The task is to find which of 9 crystals of three elements has a band gap of 3.548 eV, within 0.100 eV. The band gap is calculated for one candidate at a time, with HSE12 in VASP. The geometries were not relaxed in these runs. They had been relaxed with PBEsol before.

The mean atomic mass of every candidate is already known. It is listed below.

```
candidate	structure	mean atomic mass (u)
CrSbO3	R3c	44
Al3AsP2	P3m1	36
In2TeS	Pmn2_1	97
Al3As2P	I-4m2	44
HfPdSi	Pnma	104
In3AsP2	P3m1	80
In4TeS3	Pm	85
AlInS2	C2/c	51
BaNiO3	P6_3mc	49
```

Among crystals of three elements, a higher mean atomic mass mostly goes with a smaller band gap. Earlier results show this. The choice of candidate follows from it.

A first calculation for CrSbO3 gives 4.032 eV.

Too high. The next pick is AlInS2, whose mean atomic mass is higher, at 51 u. The result is 1.013 eV.

The result is too low. Next comes BaNiO3, with a lower mean atomic mass of 49 u. Its value is 3.579 eV.

This crystal is the one sought. The search ends.